Which of 10 crystals that contain tungsten has an elastic constant C11 of 201.65 GPa, within 3.00 GPa? I calculated the elastic constant C11 for one candidate at a time, using PBE+D3(BJ) in GPAW.

Earlier calculations already give the formation energy of every candidate. They are listed below.

| candidate | structure | formation energy (eV/atom) |
|---|---|---|
| WMoS4 | P-6m2 | −0.9917 |
| NbWSe2S2 | P3m1 | −0.8783 |
| WMo3S8 | P-6m2 | −1.0051 |
| WTeSe | P-6m2 | −0.2960 |
| WSeS | P-3m1 | −0.7540 |
| WSe2 | P6_3/mmc | −0.5622 |
| WS2 | R3m | −0.9642 |
| WS2 | P6_3/mmc | −0.9647 |
| Au2WS4 | P-42m | −0.2157 |
| WSeS | P6_3mc | −0.7587 |

Earlier results for crystals that contain tungsten point to a rule that holds for most of them: a higher formation energy goes with a lower elastic constant C11. The candidates were picked on that basis.

1. The search begins with WS2 (P6_3/mmc), whose elastic constant C11 is 254.15 GPa.
2. The value is too high, so a higher formation energy is needed. WSe2, at −0.5622 eV/atom, gives 202.85 GPa.

That meets the target of 201.65 GPa, and the search stops after two runs.